This section looks for the share of In replaced by Al at which the band gap of In2HgSe4 (I-4) is 1.5 eV, within 0.1 eV. All runs use PBEsol in VASP. Calculations can be carried out only at the following settings: 0, 25, 50, 75 and 100 %.

Starting at 50 %, the result is 0.9 eV. Since the value is too low and a single run gives no direction, a second run follows at 100 %, giving 1.5 eV. This meets the target of 1.5 eV within the tolerance, and no further runs are needed after two runs.